Selection of a crystal with a target maximum zone-centre phonon frequency without LO shift from crystals that contain cadmium

Among 12 crystals that contain cadmium, a crystal is sought whose maximum zone-centre phonon frequency without LO shift equals 767 cm⁻¹ to within 20 cm⁻¹. Candidates are calculated one after the other with PBEsol in the unnamed code.

For each candidate, the mean nearest-neighbour distance has been obtained in earlier calculations. These values are as follows.

```
candidate,structure,mean nearest-neighbour distance (Å)
Cd2Si2AsP3,C2,2.337
Cd2HgSe3,P3m1,2.640
ZnCdHg4Se6,Cm,2.560
Ca2CdSe2F2,P-4m2,2.461
CdCo6Hg2Si3,Cmmm,2.432
CdTiO3,R3c,1.935
CdSnO3,R-3,2.091
Zn2CdSe3,Imm2,2.469
CdHg3Te4,P-4m2,2.816
MgCd,CsCl type,2.991
BeCdSi2As4,I-4,2.342
GdCd,CsCl type,3.215
```

In earlier results for crystals that contain cadmium, the mean nearest-neighbour distance and the maximum zone-centre phonon frequency without LO shift mostly move in opposite directions: a larger mean nearest-neighbour distance goes with a lower maximum zone-centre phonon frequency without LO shift. This is used to select candidates.

A first calculation for BeCdSi2As4 yields 478 cm⁻¹.

The result lies below the target. Moving to a smaller mean nearest-neighbour distance, the next candidate is CdTiO3, at 1.935 Å, and it gives 773 cm⁻¹.

This crystal is the one looked for, and no further candidates need to be examined.